The task is to find, among 12 crystals that contain gallium, a crystal whose volume per atom is 22.1 Å³ within 0.5 Å³. We use TPSS in VASP and calculate one candidate after the other.

Before starting, here is the mean atomic mass of every candidate:

```
candidate     structure  mean atomic mass (u)
GaN         zinc blende                  41.9
Ca3GaO            Pm-3m                  41.2
Ga2TeSe          P4/mmm                  86.5
Sc5GaAs6         P4/mmm                  62.0
GaIn5As4P2           Cm                  83.8
Al2Ga3InN6           Pm                  38.5
Al2GaN3          I4/mmm                  27.6
VGaCu4Se8            C2                  71.9
MgGaAgPt          F-43m                  99.2
AgGaS2             P3m1                  60.4
LaGa2            P6/mmm                  92.8
AlGaIn2Se6        P-6m2                  80.0
```

To choose the next candidate, we use a trend seen in earlier results for crystals that contain gallium: those with a higher mean atomic mass mostly have a larger volume per atom.

Our first run is for Al2GaN3, which gives 8.8 Å³.

That is too low, so the next candidate should have a higher mean atomic mass: AlGaIn2Se6, with 80.0 u. It gives 25.1 Å³.

From a linear estimate based on the last two runs, the target should lie at a mean atomic mass near 70.4 u. The closest candidate left is VGaCu4Se8, with 71.9 u. Its result is 22.1 Å³.

We are within the tolerance now, so the search stops here with this crystal after three runs.